## Finding the share of Ti replaced by Hf at which Ba2SrTi3O9 (Cmmm) reaches a target lattice parameter a

Finding the share of Ti replaced by Hf at which the lattice parameter a of Ba2SrTi3O9 (Cmmm) is 5.94 Å, within 0.01 Å, took several PBE calculations in GPAW, which I describe below. Runs are possible only at 0, 33.3, 66.7 and 100 %, so that is the set of settings to choose from.

The first run, at 66.7 %, gave 5.83 Å. Since the result was too low and one point alone gives no direction, I added a run at 33.3 %, which came out at 5.75 Å. The value moved away from the target, so the next run was at 100 %, on the opposite side, and came out at 5.93 Å. Since this lies within the tolerance, the search was complete after three runs.